Using PBE in the unnamed plane-wave code, we searched for the biaxial strain in its plane giving a band gap of 1.397 eV for GaS (single layer), to within 0.040 eV. The available runs covered 0, +1.2, +2.4 and +3.6 % and no other settings.

Starting at 0 %, we obtained 2.220 eV. Because the first run, at an extreme setting, already gave a value that was too high, the search could only move in one direction. +2.4 % came next and gave 1.664 eV.

A linear estimate from the last two runs put the target near +3.6 %, so we ran at +3.6 %, the closest setting available. It gave 1.407 eV. That met the target. The final setting was +3.6 %, giving 1.407 eV, after three runs.